**Matching a wanted density within crystals of space group I4/mmm that contain nitrogen**

This part records a search among 9 crystals of space group I4/mmm that contain nitrogen for a density of 2.64 g/cm³, within 0.10 g/cm³. Each candidate was calculated on its own with optB86b-vdW in VASP 6.6.1.

Here are the candidates with their mean atomic mass, which I had before the search.

| candidate | mean atomic mass (u) |
|---|---|
| Li2GeN2 | 23 |
| Zr3C2N | 52 |
| Sc3Ga2N5 | 34 |
| CrN | 33 |
| ZrTi2N3 | 38 |
| FeN | 35 |
| Sc3In2N5 | 43 |
| Sc3Al2N5 | 26 |
| Ti2NbCN2 | 38 |

In my earlier results for crystals of space group I4/mmm that contain nitrogen, those with a higher mean atomic mass mostly also have a higher density. I used this to guide the choice, but only within crystals of space group I4/mmm that contain nitrogen.

1. I started with Ti2NbCN2, whose density came out as 6.26 g/cm³.
2. The value lies above the target, so I went on to Li2GeN2, whose mean atomic mass is lower (23 u). It gave 2.62 g/cm³.

This crystal is the one I was looking for, so the search ends here.